Search over biaxial strain in the (0001) plane for a chosen volume per atom of GaInTeSe (R3m)

Which biaxial strain in the (0001) plane brings the volume per atom of GaInTeSe (R3m) to 28.132 Å³, give or take 0.050 Å³? The answer comes from LDA calculations in CP2K. At present, the runs are limited to -3, -2, -1 and 0 %.

First, at 0 %: 28.779 Å³. It is known that stretching a crystal usually gives it more volume. With the current value too high, the next setting is -1 %, and it gives 28.464 Å³. The last two runs, joined by a straight line, point to about -2.1 %. The nearest setting available is -2 %, and it gives 28.153 Å³. This is within the tolerance, so the search ends here.